Adjustment of strain along [001] under uniaxial stress to obtain a prescribed transverse strain for Fe2Co5Ni (P4/mmm)

The strain along [001] under uniaxial stress at which the transverse strain of Fe2Co5Ni (P4/mmm) equals 0.73 % within 0.07 % is sought. Calculations are carried out with PET-OMat-S in UPET. Only the settings -2, -1, +1 and +2 % are available for runs.

At +1 %, a value of −0.39 % is obtained in the first run.

So far the result is too low. It is known that a crystal that is stretched in one direction usually shrinks across it. The search is therefore moved to −1 %, and 0.36 % is obtained.

A linear estimate places the target at about −2.0 %. Since −2 % is the nearest setting available, the next run is made there, with a result of 0.76 %.

The search therefore ends, the target of 0.73 % having been reached within the tolerance after three runs.

For reference, all runs are tabulated below in order of execution.

| strain (%) | transverse strain (%) |
|---|---|
| 1 | −0.39 |
| −1 | 0.36 |
| −2 | 0.76 |